The strain along [110] under uniaxial stress is to be found at which Pb4Te3Se (Pm-3m) has a density of 8.39 g/cm³, within 0.01 g/cm³. Calculations are done with PBEsol in GPAW. Only the settings -2, -1, 0, +1 and +2 % can be used for runs.

The search begins at 0 %, which gives 8.37 g/cm³. The value so far is too low. Since stretching a crystal usually lowers its density, −1 % was run next. It gave 8.39 g/cm³. The target is reached within the tolerance, and the search is stopped.